Which of the crystals of space group P3m1 has the wanted elastic constant C12

Among 9 crystals of space group P3m1, we looked for one with an elastic constant C12 of 154 GPa, within 5 GPa. The elastic constant C12 was calculated with MACE-MPA-0 in MACE, candidate by candidate. We started from earlier results. The table gives the volume per atom for each candidate.

```
candidate      volume per atom (Å³)
Mn3Co5                        10.71
Al6Sb2As3P                    19.61
NiCuRu2                       12.83
Zn4Hg4TeSe3S4                 26.07
LaYSc2O6                      13.25
Si5Pb                         23.46
Co2BrN                        13.63
Ge7Sn2Pb3                     29.63
MgZn2CdS4                     22.42
```

We relied on a trend seen in crystals of space group P3m1. Where the volume per atom was larger, the elastic constant C12 was mostly lower. The next candidate was picked on that basis.

A first calculation on NiCuRu2 gave an elastic constant C12 of 146 GPa. This was too low. We picked Mn3Co5, with a smaller volume per atom of 10.71 Å³. The result was 154 GPa. That result lay within the tolerance. This was the crystal looked for, found after two runs.